## Solution: choosing among crystals of three elements by minimum direct gap

Out of 9 crystals of three elements, we want the one with a minimum direct gap of 3.96 eV, within 0.10 eV. Calculations use HSE06@PBE in GPAW 26.7.0 and treat one candidate at a time. Each crystal structure was first relaxed with PBE, and the calculations started from these geometries. As a guide we use the mean atomic mass, known for all candidates and listed below.

| candidate | structure | mean atomic mass (u) |
|---|---|---|
| TaAlO4 | Pc | 45 |
| TaGaO4 | Cmc2_1 | 52 |
| SnPbTe2 | P4/mmm | 145 |
| Hf5GeN8 | R-3m | 77 |
| Zn6Se5S | Cm | 68 |
| AlAgSe2 | I-42d | 73 |
| ZnCdSe2 | P-4m2 | 84 |
| Al5InP6 | P31m | 36 |
| SrSb2O6 | P-31m | 47 |

What we know from crystals of three elements is that a higher mean atomic mass tends to come with a smaller minimum direct gap. The choice of candidates follows from this.

The first calculation, for SrSb2O6, gives 4.66 eV. That is too high, so the next candidate has a higher mean atomic mass: TaGaO4, with 52 u. It gives 3.93 eV. That makes it the crystal we set out to find.